Task: find the biaxial strain in the (0001) plane at which the minimum direct gap of AlGaO3 (R3c) reaches 6.23 eV, within 0.03 eV. Calculations with GLLB-SC in GPAW 26.7.0 answer this. These calculations used structures already relaxed with PBE. The available settings are -1.6, -0.8, 0, +0.8 and +1.6 %, and nothing in between can be run.

At 0 %, the first result is 6.12 eV.
That is too low. One run cannot show which way to go, so a second one follows at -1.6 %. It gives 6.35 eV.
From the last two runs, a linear estimate gives roughly -0.77 %. -0.8 % is the nearest setting on offer, and it yields 6.24 eV.
That is within the tolerance of the target, so the search ends.